### Finding the strain along [001] under uniaxial stress at which Ni4SiGe3 (Pm) reaches a target volume per atom

I ask at which strain along [001] under uniaxial stress the volume per atom of Ni4SiGe3 (Pm) reaches 13.26 Å³, within 0.01 Å³, and answer this with PET-OMat-S calculations in UPET 0.3.1. For this question I was limited to -1, 0, +1 and +2 %.

My first run, at +1 %, gives 13.31 Å³. At this point my result was too high. It is known that stretching a crystal usually gives it more volume, so the next setting I chose was 0 %, and it yielded 13.26 Å³. The result agrees with 13.26 Å³ within the tolerance, which concluded the search. In total I made two runs.